The 13 candidates are cadmium-doped crystals, and the aim is a change in volume per atom of 3.46 % within 0.20 %. Calculations use MACE-MPA-0 in MACE 0.3.16, one candidate per run. The candidates and their distance to the site's neighbours, taken from earlier calculations:

```
candidate	crystal structure	defect	mean distance to neighbours (Å)
ScAlIn2O6	R3	Cd-doped, cell of 40 atoms	2.2654
Al2SiO5	P-1	Cd-doped, cell of 32 atoms	2.2020
Cu2ZnSnS4	Pmn2_1	Cd-doped, cell of 32 atoms	2.5520
Cu2ZnSnSe4	I-4	Cd-doped, cell of 32 atoms	2.6538
LiTlPd2	I4/mmm	Cd-doped, cell of 32 atoms	2.8518
NaCuSe	P4/nmm	Cd-doped, cell of 24 atoms	2.6911
AlGa2P3	C222	Cd-doped, cell of 24 atoms	2.5417
Na4TiP2O9	Cmme	Cd-doped, cell of 32 atoms	2.3399
Al2InP3	Cmc2_1	Cd-doped, cell of 36 atoms	2.6050
AlB2N3	I-4m2	Cd-doped, cell of 30 atoms	2.0610
AlGa4N5	R3m	Cd-doped, cell of 40 atoms	2.1648
Ga2InSb2As	I-4m2	Cd-doped, cell of 30 atoms	2.8086
Al3Ga2InAs6	Cm	Cd-doped, cell of 24 atoms	2.6477
```

Previous results for cadmium-doped crystals indicate that a larger distance to the site's neighbours mostly comes with a smaller change in volume per atom. Candidates were chosen with this in mind.

The search starts with Cd-doped LiTlPd2, for which a change in volume per atom of -0.39 % is obtained. Since the last value falls short of the target, a candidate with a smaller distance to the site's neighbours is chosen. Cd-doped Na4TiP2O9 (2.3399 Å) gives -0.49 %. For Cd-doped Na4TiP2O9, the result went the wrong way, contrary to expectation from the distance to the site's neighbours. Other factors evidently play a part. The search is continued. To bring the result up, Cd-doped AlB2N3 is calculated next, with a smaller distance to the site's neighbours of 2.0610 Å. It gives 3.57 %. With this, a crystal matching the target of 3.46 % is identified. The search ends here.